At what pressure does the lattice parameter c of Si3GeSnC3 (P3m1) reach 13.27 Å, within 0.03 Å? Calculations with rev-vdW-DF2 in Quantum ESPRESSO were used to find out. Bear in mind that we can only look at 0, 1.5, 3, 4.5 and 6 GPa, since those are the settings for which runs can be done here.

The search begins at 3 GPa, which gives 13.48 Å.

The value so far is too high. Since pressure usually shortens the lattice parameters, the next setting to try is 4.5 GPa, which gives 13.36 Å.

From the last two runs, a linear estimate places the target at about 5.6 GPa. At 6 GPa, the closest available setting, the result is 13.26 Å.

The search is finished: the result lies within the tolerance, reached in three runs.